One of 10 sheets that contain oxygen is wanted whose electron affinity is 4.954 eV within 0.100 eV. The electron affinity comes from LDA runs in Quantum ESPRESSO, one crystal per run.

Earlier calculations give the following band gaps for the candidates.

| candidate | form | band gap (eV) |
|---|---|---|
| PtO2 | 4 layers | 1.39 |
| ZrSnO4 | single layer | 2.67 |
| PbO | single layer | 2.72 |
| CrClO | single layer | 0.47 |
| GeO | single layer | 2.05 |
| MgGe2O3 | single layer | 2.51 |
| ZrO2 | single layer | 4.51 |
| MgPb2O3 | single layer | 2.68 |
| CdPO3 | single layer | 1.65 |
| HfO2 | 3 layers | 4.73 |

Among sheets that contain oxygen, a larger band gap has mostly gone with a smaller electron affinity in earlier results, and the search uses this. HfO2 comes first and gives 3.423 eV. Below the target. Next is PbO, whose band gap is smaller at 2.72 eV, with a result of 2.319 eV. PbO breaks the rule of thumb: its result lies further from the target, so more than the band gap plays a part. Since that is too low, CrClO, with a smaller band gap of 0.47 eV, is next. Result: 5.001 eV. The crystal fits the target 4.954 eV. The search is finished.